### Sc3BiO6 (R3): choosing the share of Sc replaced by Al to reach a given mean nearest-neighbour distance

The question here is at which share of Sc replaced by Al the mean nearest-neighbour distance of Sc3BiO6 (R3) reaches 2.11 Å, within 0.01 Å. I answered it with PBE calculations in Quantum ESPRESSO. Only a fixed set of settings could be run, namely 0, 33.3, 66.7 and 100 %.

The starting point was 100 %, where the value came out as 1.94 Å.

At the extreme setting used first, the result came out too low. This left settings on one side only, and the following run, at 33.3 %, gave 2.03 Å.

That step moved toward the target without reaching it. The next run, further on at 0 %, gave 2.11 Å.

With this value inside the tolerance, I ended the search, having made three runs.